Target minimum direct gap for AlAs (zinc blende): search over biaxial strain in the (111) plane

At which biaxial strain in the (111) plane does the minimum direct gap of AlAs (zinc blende) come to 3.506 eV, within 0.020 eV? Calculations with TASK in GPAW are used to answer this. All structures were relaxed with r2SCAN before these calculations. Calculations are available only at the following settings: -1, -0.5, 0, +0.5 and +1 %.

The first run, at 0 %, gives 3.741 eV. The result exceeds the target. To establish the direction, a second run is made at +0.5 %. It gives 3.626 eV.

A straight line through the last two runs reaches the target at about +1.02 %. The nearest available setting is +1 %, which gives 3.507 eV. This meets the target within the tolerance. In total, three runs were needed.